**Reaching a target in-plane stress in Mn3Co3Pt2 (P4mm) by varying the biaxial strain in the (001) plane**

Which biaxial strain in the (001) plane gives Mn3Co3Pt2 (P4mm) an in-plane stress of -2.067 GPa, within 0.300 GPa? We find out by calculation with PBE in the unnamed plane-wave code. Only the settings -2, -1, +1 and +2 % are open to us.

The starting point is -2 %. There the value is -4.138 GPa. So far the value is too low. We know that more stretching needs more tensile stress. The search therefore moves to -1 %. The result is -1.903 GPa. The target was -2.067 GPa. This result lies within the tolerance, so we stop after two runs.